Strain along [0001] under uniaxial stress needed to reach a target volume per atom for CoNi4Si10 (R-3m)

Sought here is the strain along [0001] under uniaxial stress that gives CoNi4Si10 (R-3m) a volume per atom of 13.119 Å³ within 0.010 Å³. The values come from PBE in VASP. Sampling is restricted to -3, -2, -1 and 0 %, with nothing in between.

With 0 % as the starting point, the value is 13.252 Å³. Next is -1 %, chosen because stretching a crystal usually gives it more volume and the value so far is too high. It gives 13.185 Å³. From the last two results, a straight line suggests roughly -2.0 %. The nearest choice is -2 %, which gives 13.118 Å³. This falls within the tolerance, so the search for 13.119 Å³ ends with three runs.